Calculations with PBEsol in Quantum ESPRESSO 7.5 are used to determine the biaxial strain in the (001) plane at which the volume per atom of GaAlN2 (P-4m2) equals 11.102 Å³, within 0.010 Å³. Calculations are available only at the following settings: 0, +0.8, +1.6 and +2.4 %.

At 0 %, the first run yields 10.920 Å³. It is known that stretching a crystal usually gives it more volume. As the value was too low, the search moved to +0.8 %, and the result was 10.995 Å³. A linear estimate based on the last two runs points to about +1.94 %, and the nearest available setting, +1.6 %, yields 11.066 Å³. The last change moved toward the target but fell short, so the next run is at +2.4 %, further in the same direction. It gives 11.131 Å³. Neither +1.6 % nor +2.4 % gives a result within the tolerance of the target value, although the target of 11.102 Å³ lies between their results and no setting lies between them. The best available result is 11.131 Å³, at +2.4 %. By linear interpolation, the target would be reached near +2.04 %.

All runs are collected in the following table in the order of execution.

```
strain (%)  volume per atom (Å³)
0                         10.920
0.8                       10.995
1.6                       11.066
2.4                       11.131
```